A maximum zone-centre phonon frequency without LO shift of 2481.51 cm⁻¹, within 70.00 cm⁻¹, is sought among 10 crystals that contain potassium, calculating the candidates one by one with SevenNet-l3i5+D3(BJ) in SevenNet.

Earlier calculations give the bulk modulus of each candidate, as listed in the table below.

| candidate | structure | bulk modulus (GPa) |
|---|---|---|
| KPTeH2O3 | Cm | 18.2 |
| KZr2AlO6 | Pmmm | 149.5 |
| KCdCClO3 | P-6m2 | 48.1 |
| KPH2SeO3 | Cm | 24.0 |
| KYI2F2 | R3m | 30.1 |
| K4TaSbO6 | P3 | 42.8 |
| KCdHCO3 | P-6m2 | 55.5 |
| KLiNbSbO6 | R3 | 124.0 |
| KN3 | P4/mmm | 27.2 |
| KLiTaNbO6 | R3 | 73.0 |

Since earlier results for crystals that contain potassium mostly pair a higher bulk modulus with a lower maximum zone-centre phonon frequency without LO shift, the search is steered accordingly. The first candidate is K4TaSbO6, with a maximum zone-centre phonon frequency without LO shift of 785.81 cm⁻¹. Since the result is too low, KPTeH2O3 is taken next, with its lower bulk modulus of 18.2 GPa. It gives 2434.12 cm⁻¹. The result meets the target of 2481.51 cm⁻¹ within the tolerance, so this is the crystal sought.